The task is to find the biaxial strain in the (010) plane that puts the strain normal to the plane of Si2N2O (Cmc2_1) at -0.42 %, with a tolerance of 0.09 %. We calculate with PBE+D3(BJ), using CP2K 2026.2. The available settings are -3, -1.5, +1.5 and +3 %. There are no runs at any other setting.

The first run is at +3 % and gives -0.96 %. Current value: too low. The physics says that a crystal that is stretched in a plane usually gets thinner across it, so the next setting is +1.5 %, and it yields -0.45 %. That meets the target of -0.42 % within the tolerance, which ends the search.